Finding the biaxial strain in the (001) plane that gives SiGe2 (I4_1/amd) a chosen isotopically pure lattice thermal conductivity at 300 K

Calculations with PET-OMAD-S in UPET are used to find the biaxial strain in the (001) plane at which the isotopically pure lattice thermal conductivity at 300 K of SiGe2 (I4_1/amd) comes to 52.70 W/(m K), within 0.30 W/(m K). Runs are possible at 0, +1, +2 and +3 %, and not at any setting in between.

Starting at 0 %, the calculation gives 55.44 W/(m K). The first run used a setting at one end of the available range, and its result was too high. Only settings on one side of it remain, so the next run uses +1 %, which gives 54.51 W/(m K).

Drawing a straight line through the two latest points puts the target at roughly +2.9 %. At +3 %, the nearest available setting, the result is 50.28 W/(m K). A straight line through the last two runs reaches the target at about +1.9 %. The nearest available setting is +2 %, which gives 52.55 W/(m K). This is within the tolerance of the target, so the search ends after four runs.